Finding the share of Zn replaced by Cd at which MgZnO2 (Pm) reaches a target density

Target: a density of 4.60 g/cm³ (tolerance 0.04 g/cm³) for MgZnO2 (Pm), to be reached by adjusting the share of Zn replaced by Cd. Method BLYP, code VASP. No settings other than 0, 33.3, 66.7 and 100 % can be run.

The search begins at 0 %, which gives 4.02 g/cm³. Because the first run sat at the edge of the range and its value was too low, the search can only move in one direction. 66.7 % is next and yields 4.51 g/cm³. Not yet far enough. The search continues to 100 %, where the result is 4.70 g/cm³. The search ends without a match. Interpolating linearly between 66.7 % and 100 % puts 4.60 g/cm³ near 82 %, but no available setting lies there. 66.7 % comes closest, at 4.51 g/cm³.